## Dependence of the density of ZrV2 (cubic Laves) on the share of V replaced by Zn

Which share of V replaced by Zn brings the density of ZrV2 (cubic Laves) to 6.60 g/cm³, within 0.05 g/cm³, was established by successive PBE calculations with SIESTA 5.4.2. Calculations are available only at 0, 25, 50, 75 and 100 %, so the search is confined to these settings.

The value obtained at 100 %, the starting point, is 7.43 g/cm³. With the first run placed at one end of the range of settings and its result too high, the remaining candidates all lay on one side, and the following run, at 75 %, gave 7.05 g/cm³.

A linear estimate based on the two most recent runs places the target near 45 %, so the next calculation is made at 50 %, the closest available setting. It yields 6.85 g/cm³. According to a linear estimate from the last two runs, the target lies near 19 %. At 25 %, the nearest setting available, the calculation yields 6.63 g/cm³. This lies within the tolerance, and the search ended there.

The runs described above are listed in the following table in the order in which they were carried out.

| share replaced (%) | density (g/cm³) |
|---|---|
| 100 | 7.43 |
| 75 | 7.05 |
| 50 | 6.85 |
| 25 | 6.63 |